**Searching over the share of La replaced by Sc to reach a target lattice parameter a for LaAlO3 (cubic perovskite)**

In this example we wanted to know at which share of La replaced by Sc the lattice parameter a of LaAlO3 (cubic perovskite) reached 3.63 Å, within 0.01 Å. We answered this with MACE-MPA-0 calculations in MACE. We could only run calculations at 0, 25, 50, 75 and 100 %, so we limited the search to these settings.

At 25 %, the first calculation gave 3.77 Å.
Too high. One run did not tell us the direction, so we made a second one at 75 % and got 3.68 Å.
The last step went the right way but not far enough. We moved further, to 100 %, and got 3.63 Å.
This was within the tolerance, so the search stopped here.